# Finding the pressure that gives FeC5O5 (C2/c) a chosen effective electron mass

The question is at which pressure the effective electron mass of FeC5O5 (C2/c) reaches 3.28 mₑ. A tolerance of 0.03 mₑ is allowed. Calculations with LDA+U in VASP answer it. The structures used here come from a relaxation with HSE06+D3. We can run the calculation at 0, 1, 2 and 3 GPa, and at no other setting.

The search begins at 1 GPa. This gives 3.52 mₑ. This is too high. One run does not show which way to go. A second run at 3 GPa gives 3.29 mₑ. The target of 3.28 mₑ is met within the tolerance. The search stops here.